At which pressure does the density of Pd (fcc) come to 15.26 g/cm³, within 0.20 g/cm³? Calculations with PBE in the unnamed plane-wave code answer this. The settings that can be run are -2, -1, 0, 3, 7, 15, 30, 50, 75 and 100 GPa, and nothing in between.

We start at 0 GPa and obtain 11.53 g/cm³. So far the result is too low, and it is known that pressure raises the density. The search therefore continues with 15 GPa and obtains 12.41 g/cm³. Taking a straight line through the last two points, the target falls at about 63.6 GPa. Running at the nearest setting, 75 GPa, gives 14.60 g/cm³. From a linear estimate based on the last two runs, the target lies near 93.1 GPa. The closest setting we can use is 100 GPa, giving 15.25 g/cm³. With this, the result is within the tolerance and we stop after four runs.

The table below lists every run described above, in the order in which they were made.

```
pressure (GPa),density (g/cm³)
0,11.53
15,12.41
75,14.60
100,15.25
```